**The maximum zone-centre phonon frequency without LO shift of crystals of space group I4/mmm that contain oxygen: picking a crystal that meets a target**

The task: among 12 crystals of space group I4/mmm that contain oxygen, find one with a maximum zone-centre phonon frequency without LO shift of 237 cm⁻¹, give or take 20 cm⁻¹. Each candidate is calculated separately with MACE-MPA-0, using MACE. For each candidate, the volume per atom is known from earlier calculations and is shown in the table.

| candidate | volume per atom (Å³) |
|---|---|
| Ba3Ru2O7 | 14.9 |
| BaO2 | 17.4 |
| Sr5Se4O | 29.0 |
| Lu2HgO4 | 15.4 |
| SrCaHf4Sn2O12 | 14.3 |
| Sr3Rh2O7 | 13.6 |
| Sr4Bi2O | 32.0 |
| ZnAl2O4 | 11.0 |
| K2La2Si3O10 | 12.0 |
| Mn3Cd2O5 | 12.5 |
| Sb2SeO2 | 17.5 |
| Zr4GeO10 | 11.1 |

To choose the next candidate, we use a trend from earlier results for crystals of space group I4/mmm that contain oxygen: where the volume per atom is larger, the maximum zone-centre phonon frequency without LO shift is mostly lower.

We start with Lu2HgO4, which gives 698 cm⁻¹. That's above the target. Next is Sr5Se4O, whose volume per atom is larger at 29.0 Å³, and it gives 356 cm⁻¹. Too high a result points to a larger volume per atom, and Sr4Bi2O, at 32.0 Å³, is calculated next, yielding 242 cm⁻¹. That matches the target of 237 cm⁻¹, so the search ends with this crystal.